## Identifying a crystal among crystals of space group R-3m with a required band gap

This brief records a search among 13 crystals of space group R-3m for a band gap of 0.89 eV (tolerance 0.08 eV). Each candidate is calculated in turn with ABINIT at the LDA level. All calculations start from geometries previously relaxed with PBE. For all candidates, the mean atomic mass is available in advance, as follows.

| candidate | mean atomic mass (u) |
|---|---|
| ZrWC2 | 75 |
| Ta8C5 | 116 |
| NaBiO2 | 66 |
| Al4C3 | 21 |
| ScAgO2 | 46 |
| TaAl | 104 |
| ZrNbC2 | 52 |
| KYS2 | 48 |
| TiAl | 37 |
| AgBiO2 | 87 |
| Bi | 209 |
| RbBiO2 | 82 |
| AlAgO2 | 42 |

For crystals of space group R-3m, previous results indicate that the band gap is mostly smaller where the mean atomic mass is higher. The choice of candidates is guided accordingly.

The first result, for KYS2, is 2.16 eV.

The result is too high, so a crystal with a higher mean atomic mass is taken next: Ta8C5, with a mean atomic mass of 116 u. It gives 0.00 eV.

On a linear estimate from the last two results, a mean atomic mass of roughly 88 u is required. The nearest remaining candidate is AgBiO2, at 87 u, which yields 0.84 eV.

This crystal therefore meets the requirement, and the search concludes after three runs.